Screening crystals that contain nickel for a target volume per atom

Which of 16 crystals that contain nickel has a volume per atom of 11.2 Å³, within 0.3 Å³? To find out, we calculate the volume per atom of one candidate after another with PBE in GPAW. To guide the choice, the table below gives the known mean atomic mass of every candidate.

| candidate | structure | mean atomic mass (u) |
|---|---|---|
| NiAuSn8 | C222 | 121 |
| Fe5Ni | Cmmm | 56 |
| CaZrNi6Si4 | P6/mmm | 50 |
| Zr2InCdNi | Cmmm | 94 |
| CoNiPd2Si2Ge2 | Pm | 66 |
| Co3Ni2Pd5 | P3m1 | 83 |
| AlInNi2 | P4/mmm | 65 |
| LiNiSi2 | Cmcm | 30 |
| ZrHfNiP | P2_1/m | 90 |
| Co2NiPt | Cmmm | 93 |
| Ni2AgSn | F-43m | 86 |
| Al2NiW | Heusler | 74 |
| NiAsSe | P2_13 | 71 |
| NiCu | I4_1/amd | 61 |
| NiCu2Ru | Pmm2 | 72 |
| NiAg | R-3m | 83 |

Earlier results for crystals that contain nickel show that those with a higher mean atomic mass mostly have a larger volume per atom. This guides the choice of the next candidate. The search begins with Ni2AgSn. Its calculated volume per atom is 15.1 Å³. This is too high, so a crystal with a lower mean atomic mass is next: NiCu, whose mean atomic mass is 61 u. It gives 11.4 Å³. This crystal therefore meets the requirement, which completes the search.